### Screening of films that contain aluminium by ionisation energy

A search was made among 12 films that contain aluminium for an ionisation energy of 4.67 eV, within 0.10 eV, with each candidate calculated in turn using PBEsol in CP2K 2026.2. The atomic positions and cell shapes were taken from an earlier relaxation with PBE. Earlier calculations had already provided the band gap for each candidate, as shown below.

| candidate | crystal structure | film | band gap (eV) |
|---|---|---|---|
| GaAlN2(100) | Pca2_1 | 8.2 Å | 2.02 |
| Al2O3(100) | C2/m | 5.8 Å | 4.06 |
| Al3Ga2As3P2(100) | Imm2 | 4.0 Å | 1.89 |
| AlAgO2(11-20) | R-3m | 7.3 Å | 1.30 |
| YAlO3(11-20) | R-3c | 10.6 Å | 3.92 |
| AlGa4As5(100) | I-4 | 13.6 Å | 0.80 |
| Al5Ga2N7(0001) | – | 15 Å, Ga at the surface | 2.20 |
| ScAlGaN3(11-20) | P3m1 | 4.6 Å | 0.42 |
| Ga3AlN4(11-20) | P3m1 | 6.4 Å | 1.89 |
| ScAlO3(001) | C2/m | 12.8 Å | 3.79 |
| Al3GaPN3(11-20) | P3m1 | 6.6 Å | 1.44 |
| Sc2Al5N7(0001) | – | 15 Å, Sc at the surface | 2.55 |

In earlier results for films that contain aluminium, crystals whose band gap was larger mostly also had a higher ionisation energy. Candidates were chosen with this in mind.

1. For Ga3AlN4(11-20), the first candidate, the calculated ionisation energy was 5.97 eV.
2. To lower the result, a candidate with a smaller band gap was selected, namely AlGa4As5(100) (0.80 eV). It gave 4.37 eV.
3. A linear estimate based on the last two results gave a band gap of about 1.00 eV. The candidate AlAgO2(11-20), with 1.30 eV, was closest and resulted in 5.39 eV.

The search ended without a match. The results so far, together with the rule that guided the search, placed the band gap of the wanted crystal between 0.80 eV and 1.30 eV, but none of the untried candidates had a band gap in that range. The closest result was that of AlGa4As5(100), at 4.37 eV.